Pressure needed to reach a target mean nearest-neighbour distance in GaIn3TeSe3 (P3m1)

We look for the pressure at which the mean nearest-neighbour distance of GaIn3TeSe3 (P3m1) equals 2.639 Å, allowing a tolerance of 0.001 Å. The answer comes from calculations with PET-OMat-S+D3(BJ) in UPET. Calculations are available only at the following settings: 0, 0.5, 1 and 2 GPa.

At 0 GPa, the starting point, the result is 2.652 Å. The value so far is too high. Since pressure usually brings the atoms closer together, the next setting to try is 0.5 GPa, which gives 2.645 Å. A linear estimate from the last two results puts the target near 0.93 GPa. We run the closest available setting, 1 GPa, and obtain 2.639 Å. This meets the target within the tolerance, and the search stops after three runs.

All runs discussed so far are collected in the following table, in the order they were made.

```
pressure (GPa),mean nearest-neighbour distance (Å)
0,2.652
0.5,2.645
1,2.639
```